I want to know at what thickness of a film with (11-20) faces the electron affinity of Mg3HgTe2S2 (P3m1) comes to 3.759 eV, within 0.020 eV, and I determine this from WC calculations run in GPAW 26.7.0. The crystal structures were relaxed beforehand with PBEsol. My runs are limited to 4.3, 6.5, 8.6 and 10.8 Å.

Starting point: 4.3 Å, with a result of 3.171 eV. I began at one end of the available settings. The value was too low, so the only settings left to try were on one side, and I continued with 8.6 Å. It gave 3.711 eV.

The direction was right, but the step was too short. The next run is at 10.8 Å, with 3.757 eV. This is close enough to the target of 3.759 eV, and the search ends after three runs.

Below is a summary of each run mentioned so far, kept in the order they were made.

| thickness (Å) | electron affinity (eV) |
|---|---|
| 4.3 | 3.171 |
| 8.6 | 3.711 |
| 10.8 | 3.757 |